Screening crystals of space group R3m that contain tellurium for a set value of band gap

We look for a crystal among 9 crystals of space group R3m that contain tellurium with a band gap of 0.4 eV, to within 0.1 eV. Each run covers one candidate, with LDA in FLEUR. Structures come from an earlier relaxation with PBE.

For guidance, the table gives the mean atomic mass of every candidate, already known.

| candidate | mean atomic mass (u) |
|---|---|
| CdHgTeS | 118.2 |
| CdPbTeS | 119.8 |
| KScTeS | 60.9 |
| Zn2Cd2Te3Se | 102.2 |
| ZnHgTeS | 106.4 |
| KLaTeS | 84.4 |
| KLuTeS | 93.4 |
| KYTeS | 71.9 |
| HgZnTe2 | 130.3 |

Earlier results show that for crystals of space group R3m that contain tellurium the mean atomic mass and the band gap mostly move in opposite directions: a higher mean atomic mass, a smaller band gap. The choice follows this rule. The first calculation, for KLaTeS, gives 1.6 eV. Above target. The next candidate, CdPbTeS, has a higher mean atomic mass of 119.8 u and gives 0.6 eV. A straight line through the last two results meets the target at a mean atomic mass of about 126.9 u, so we calculate HgZnTe2, the nearest remaining at 130.3 u, and get 0.0 eV. The search has ended without a match. The results so far and the search rule put the wanted mean atomic mass between 119.8 u and 130.3 u, but no untried candidate falls in that range. The closest result came from CdPbTeS, with 0.6 eV.